**Finding the strain along [110] under uniaxial stress at which SiO2 (P4_12_12) reaches a target minimum direct gap**

At which strain along [110] under uniaxial stress does the minimum direct gap of SiO2 (P4_12_12) reach 7.346 eV, within 0.004 eV? Calculations with HSE06@PBE in GPAW 26.7.0 are used to find it. All calculations start from structures previously relaxed with PBEsol. Only the settings -1, 0, +1 and +2 % are available for runs.

A first calculation at 0 % yields 7.409 eV. Since one run cannot show the direction, and the value is above the target, the next run is at −1 %. It yields 7.434 eV. A linear estimate from the last two runs puts the target near +2.5 %. The next run is at +2 %, the closest setting available, and gives 7.347 eV. This matches the target within tolerance. Three runs in total.